The volume per atom of crystals of space group I-4: locating a match

Among 11 crystals of space group I-4, which one has a volume per atom of 32.68 Å³ (within 0.80 Å³)? We compute candidates singly with PET-MAD-S 1.6+D3(BJ) in UPET 0.3.1.

The table below lists the known mean atomic mass of each candidate.

| candidate | mean atomic mass (u) |
|---|---|
| CaIn2Se4 | 83.66 |
| MgAg2SnTe4 | 108.64 |
| ZnAlBiS4 | 61.37 |
| GaInHgTe4 | 127.93 |
| GeSnS4 | 53.26 |
| Ga2CuAgSe4 | 78.34 |
| ZrHf2TiO8 | 52.01 |
| Al5AsN4 | 26.59 |
| Ga4SbAsP2 | 67.19 |
| Al5Sb4As | 69.69 |
| BaLiAgGeSe4 | 80.08 |

Earlier results for crystals of space group I-4 show that those with a higher mean atomic mass mostly have a larger volume per atom. We use this to guide the choice.

We start with ZnAlBiS4, which gives 24.06 Å³. The value lies below the target, so the next candidate has a higher mean atomic mass: CaIn2Se4 at 83.66 u, giving 28.59 Å³. Fitting a straight line to the last two results places the target at a mean atomic mass of about 103.78 u. MgAg2SnTe4, at 108.64 u, is the closest of those left, and its result is 32.97 Å³. With this the target 32.68 Å³ is reached, and this crystal is our answer. The search uses three runs.